**Screening crystals of the CdI2 type by mean nearest-neighbour distance**

This search asks which of 12 crystals of the CdI2 type has a mean nearest-neighbour distance of 1.8658 Å to within 0.0200 Å. Candidates are calculated one by one with PBE+D3(BJ), using GPAW 26.7.0.

Each candidate's mean atomic mass is available in advance, as listed below.

```
candidate  mean atomic mass (u)
PtP2                       85.7
VI2                       101.6
IrTe2                     149.1
TiTe2                     101.0
PtS2                       86.4
PbI2                      153.7
HfSe2                     112.1
PtAs2                     115.0
TaTe2                     145.4
MgI2                       92.7
PtTe2                     150.1
CoO2                       30.3
```

Among crystals of the CdI2 type, a higher mean atomic mass has in earlier results mostly gone with a larger mean nearest-neighbour distance, and we use this to pick the next candidate.

1. The first candidate is HfSe2, and its mean nearest-neighbour distance comes out as 2.6690 Å.
2. Too high, so we pick a lower mean atomic mass. For CoO2, with 30.3 u, we get 1.8761 Å.

The search ends here, since this crystal is the one sought.